Which of 15 crystals that contain carbon has an effective hole mass of 1.61 mₑ, within 0.09 mₑ? The effective hole mass is calculated for one candidate at a time, with PBE in CP2K 2026.2. The geometries used here were relaxed with another method, PBEsol. Each candidate has a known band gap from earlier calculations. See the table.

| candidate | band gap (eV) |
|---|---|
| Si2CN4 (P2_1/m) | 2.03 |
| CaCO3 (R-3c) | 5.11 |
| Sr2Li2TeC (Pmn2_1) | 0.71 |
| HfSiC2 (P6_3mc) | 1.07 |
| Si5SnC6 (Cm) | 0.91 |
| Si3CO8 (C2) | 6.35 |
| Si6GeC7 (R3m) | 1.77 |
| Si6SnC7 (R3m) | 0.77 |
| Sn2CN4 (Aea2) | 1.87 |
| TiSiC2 (R3m) | 1.31 |
| SnC2O6 (C222) | 2.56 |
| Si7SnC8 (P3m1) | 0.99 |
| TiSiC2 (Ima2) | 1.19 |
| SiGe2CN4O2 (P1) | 3.69 |
| HfC5N8 (I-4) | 1.10 |

Earlier results for crystals that contain carbon show that a larger band gap mostly goes with a larger effective hole mass. We use this to choose.

The first candidate is Sr2Li2TeC. Its effective hole mass comes out as 0.43 mₑ. The value is too low. A larger band gap should help, so we try SiGe2CN4O2 (3.69 eV). It gives 1.62 mₑ. The result meets 1.61 mₑ. This is the crystal we sought, found after two runs.